**Screening crystals of two elements by band gap**

The search asks which of 14 crystals of two elements has a band gap of 1.94 eV, within 0.20 eV. The band gap is calculated with PBE+D3(BJ) in GPAW 26.7.0, one candidate at a time. Structural relaxation was done in a separate, earlier step with r2SCAN, and the values here were computed on the resulting structures. For every candidate, the mean atomic mass is known in advance and is listed in the following table.

```
candidate,structure,mean atomic mass (u)
LiIn,Fd-3m,60.88
ZnF2,P6_222,34.46
In2O3,R-3c,55.53
ZnSe,NiAs type,72.18
InAu2,P6_3/mmc,169.59
HgTe,P6_3/mmc,164.09
SnO2,P3_221,50.24
CdTe,zinc blende,120.00
CaIn2,P6_3/mmc,89.91
SiO2,I-42d,20.03
HgTe,P3_121,164.09
LiIn,R-3m,60.88
Bi2O3,P-42_1c,93.19
CaCl2,Pnnm,36.99
```

Earlier results for crystals of two elements show that those with a higher mean atomic mass mostly have a smaller band gap, and this guided the choice of candidates.

1. A first calculation, for HgTe (P3_121), returns 0.68 eV.
2. The value falls short, so CdTe is calculated next, as its mean atomic mass of 120.00 u is lower. This gives 0.70 eV.
3. Being below the target, this calls for a lower mean atomic mass. The next candidate is therefore CaIn2, whose mean atomic mass of 89.91 u leads to 0.00 eV.
4. The result for CaIn2 moved away from the target, against the rule of thumb, which shows that the mean atomic mass is not all that matters. The search continues from here. Since the value lies below the target, the search moves to a lower mean atomic mass and takes SnO2 (50.24 u), which yields 1.89 eV.

With this the search ended, since this crystal meets the target of 1.94 eV, after four runs in total.